The search looks among 10 crystals of space group Immm that contain oxygen for one with a formation energy of -2.05 eV/atom, to within 0.06 eV/atom. Candidates are calculated one after the other with SevenNet-l3i5+D3(BJ) in SevenNet 0.13.0. Earlier calculations provide the mean nearest-neighbour distance for all candidates, shown in the table.

| candidate | mean nearest-neighbour distance (Å) |
|---|---|
| ZrHf2O6 | 2.189 |
| Hf2GeSnO8 | 1.983 |
| Zr3HfO8 | 2.102 |
| Mg4HgO5 | 2.094 |
| Ba3SrO8 | 1.890 |
| ZrGe2O6 | 1.989 |
| BaSr3O8 | 1.868 |
| ZrSiGe2O8 | 1.876 |
| ZrTi2O6 | 2.076 |
| HfTi3O8 | 1.966 |

For crystals of space group Immm that contain oxygen, earlier results suggest that the formation energy is mostly lower where the mean nearest-neighbour distance is larger. The choice of candidates follows this trend.

The search starts with Hf2GeSnO8, whose formation energy comes out as -2.63 eV/atom. The result is below the target. The next candidate, ZrSiGe2O8, has a smaller mean nearest-neighbour distance of 1.876 Å and gives -2.25 eV/atom. Too low, so BaSr3O8 is tried next, with a smaller mean nearest-neighbour distance of 1.868 Å. Its result is -1.97 eV/atom. The search ended without a match. Judging by the results so far and the rule that guided the search, the wanted crystal should have a mean nearest-neighbour distance between 1.868 Å and 1.876 Å, but none of the untried candidates falls in that range. The closest result was that of BaSr3O8, at -1.97 eV/atom.